r2SCAN+rVV10 calculations in VASP are used to identify, among 11 crystals of 5 elements, a crystal whose band gap equals 1.86 eV within 0.10 eV. One candidate is calculated at a time. All calculations were carried out on structures previously relaxed with PBEsol.

The candidates are listed below together with their known mean atomic masses.

| candidate | mean atomic mass (u) |
|---|---|
| Al2GaIn3As3N3 (Cm) | 61.2 |
| AlGa2InSb3As (Cm) | 90.2 |
| ZrTi2VSi2Ge2 (Pmmm) | 54.9 |
| Ba2Ca2HgPd3O8 (P4/mmm) | 62.7 |
| SrLi2TaNbO7 (I4mm) | 40.6 |
| Ba3SrTaNbO9 (P3m1) | 61.2 |
| TaNb3Ge4Bi2Sb2 (I4mm) | 117.6 |
| YSc4Al2InN8 (Pm) | 34.3 |
| ZnHgSiSe2S2 (C2) | 73.7 |
| LaScFeBiO6 (R3) | 54.5 |
| Sc2Al4GaBN8 (I-4m2) | 24.4 |

The choice of candidates is guided by earlier results for crystals of 5 elements, in which those with a higher mean atomic mass mostly show a smaller band gap. Ba2Ca2HgPd3O8 is calculated first and gives 0.00 eV. As the result is too low, Sc2Al4GaBN8 is calculated next, its mean atomic mass of 24.4 u being lower. It yields 3.02 eV. A straight line through the last two results places the target at a mean atomic mass of about 39.1 u. Of the remaining candidates, SrLi2TaNbO7 (40.6 u) lies closest and gives 2.01 eV. The value exceeds the target, so a candidate with a higher mean atomic mass is chosen. For LaScFeBiO6 (54.5 u), 1.79 eV is obtained. The target of 1.86 eV is thus met by this crystal, and no further candidates were examined.